# Matching a target maximum atomic spin moment within films that contain rubidium

We search 9 films that contain rubidium for a maximum atomic spin moment of 2.6 μB within 0.2 μB, computing one candidate at a time with PBEsol in VASP.

Previous calculations supply the density of states near the Fermi level of all candidates, listed below.

| candidate | crystal structure | film | DOS within 0.2 eV of the Fermi level (states/eV per atom) |
|---|---|---|---|
| RbCuBr3(010) | Pbcn | 12.2 Å | 0.4 |
| RbSmS2(11-20) | R-3m | 6.2 Å | 1.9 |
| RbFe2Bi2(101) | I4/mmm | 7.0 Å | 0.8 |
| RbFeS2(001) | C2/c | 7.2 Å | 0.6 |
| Rb2OsBr6(111) | Fm-3m | 11.9 Å | 0.6 |
| RbZrFeAs2(100) | I-4m2 | 4.2 Å | 0.5 |
| RbFe2As2(101) | I4/mmm | 7.2 Å | 0.8 |
| RbSmTe2(11-20) | R-3m | 4.6 Å | 2.1 |
| RbMnSb(100) | P4/nmm | 9.2 Å | 0.8 |

For films that contain rubidium, previous calculations show that density of states near the Fermi level and maximum atomic spin moment mostly rise together. A higher density of states near the Fermi level thus points to a larger maximum atomic spin moment, and we choose accordingly. RbCuBr3(010) comes first, with a maximum atomic spin moment of 0.4 μB. Since the value falls short of the target, RbFe2Bi2(101) comes next, with a higher density of states near the Fermi level of 0.8 states/eV per atom. It gives 2.6 μB. That matches the target of 2.6 μB, and the search ends after two runs.